I want the pressure at which WMoS4 (P-6m2) has a density of 6.66 g/cm³, to within 0.03 g/cm³. To find it, I run PBE+D3(BJ) calculations in VASP 6.6.1. I can only carry out calculations at 0, 1.5, 3 and 6 GPa and at no other setting.

The first run, at 0 GPa, gives 6.51 g/cm³.

1.5 GPa is the next setting I try, because the value is too low and pressure raises the density. It yields 6.68 g/cm³.

The result lies within the tolerance, and I end the search.